This entry searches for the biaxial strain in the (110) plane at which the density of NiSi2 (fluorite) is 4.979 g/cm³, allowing 0.006 g/cm³. LDA calculations in Quantum ESPRESSO 7.5 supply the values. The calculations can be set up at -2.4, -1.6, -0.8 and 0 %, and at no other settings.

Starting at -0.8 %, the calculation gives 5.022 g/cm³. So far the result is too high. It is known that stretching a crystal usually lowers its density. That points to 0 % as the next setting, and it gives 4.980 g/cm³. This meets the target of 4.979 g/cm³ within the tolerance, which ends the search.